The effective hole mass of crystals of three elements and the search for a target value

Among 13 crystals of three elements, we look for one whose effective hole mass comes to 2.468 mₑ, with a tolerance of 0.050 mₑ. We compute the effective hole mass candidate by candidate, using r2SCAN+rVV10 in VASP. The calculations use crystal structures that we relax beforehand with r2SCAN+D3(BJ). The following table shows the minimum direct gap of the candidates, which earlier calculations provide.

| candidate | minimum direct gap (eV) |
|---|---|
| ZnSnO2 (P4mm) | 2.1 |
| Mo4Se3S5 (Cm) | 1.5 |
| Si3GeO8 (I-42m) | 4.9 |
| MgSn5O6 (P4mm) | 1.6 |
| ZrIN (Pmmn) | 1.7 |
| Al3Ga5Se8 (P3m1) | 1.8 |
| Ge3Sb2O9 (P6_3/m) | 3.8 |
| Ge3As2P (C2/m) | 0.8 |
| ZrHf3Se8 (C2/m) | 0.9 |
| GaIn3Te4 (Pm) | 0.6 |
| Si3GeS8 (I-42m) | 1.8 |
| Ga8Se5S3 (Cm) | 1.7 |
| WSeS (Cm) | 1.7 |

Earlier results show a trend for crystals of three elements. When their minimum direct gap is larger, their effective hole mass is mostly larger as well, so I let this guide the choice.

The first candidate is WSeS, and its effective hole mass is 0.738 mₑ.

The value falls short of the target. We therefore try Si3GeO8, which has a larger minimum direct gap of 4.9 eV, and obtain 2.493 mₑ.

The search stops here, after two runs, because this crystal meets the target closely enough.